We ask at which biaxial strain in the (0001) plane the elastic constant C33 of BaAlGeH (P3m1) reaches 66.24 GPa, within 0.70 GPa, and answer this with PBEsol calculations in Quantum ESPRESSO 7.5. It should be kept in mind that the calculations were restricted to -2, -1, 0, +1 and +2 %.

The search opens with a run at -2 %, which gives 70.16 GPa. A value that is too high at the very end of the range leaves only one direction open. The search accordingly moves to 0 %, where the result is 63.19 GPa. A straight line through the last two runs reaches the target at about -0.9 %. The nearest available setting is -1 %, which gives 66.57 GPa. The value falls within the tolerance, and the search stops here, having used three runs.

The following table summarizes each of the runs described above, in order of execution.

```json
[
  {"strain (%)": -2, "C33 (GPa)": 70.16},
  {"strain (%)": 0, "C33 (GPa)": 63.19},
  {"strain (%)": -1, "C33 (GPa)": 66.57}
]
```